# A search among crystals that contain lead for a given volume per atom

Target: a volume per atom of 12.99 Å³, within 0.80 Å³. Candidates: 12 crystals that contain lead. Method: MS2 in GPAW 26.7.0, one candidate per run. The known mean atomic masses of the candidates are as follows.

```
candidate                  mean atomic mass (u)
Ca3PbO (Pm-3m)                             68.7
Pb2TeSe (R-3m)                            155.2
CsPbI3 (cubic perovskite)                 144.2
SnPbO3 (cubic perovskite)                  74.8
PbTiO3 (cubic perovskite)                  60.6
PbTe (rock salt)                          167.4
Pb3Te2Se (P-3m1)                          159.3
Pb2SeS (P4/mmm)                           131.4
PbZrO3 (cubic perovskite)                  69.3
Pb2SeS (Pmn2_1)                           131.4
PbSnS2 (R-3m)                              97.5
PbS (rock salt)                           119.6
```

In earlier results for crystals that contain lead, a larger volume per atom mostly comes with a higher mean atomic mass. Candidates are chosen with this in mind.

1. A first calculation, for Pb3Te2Se, gives 31.70 Å³.
2. Since the value is too high, we try SnPbO3. Its mean atomic mass of 74.8 u is lower. The result is 13.45 Å³.

This is the crystal sought. In total, two runs were made.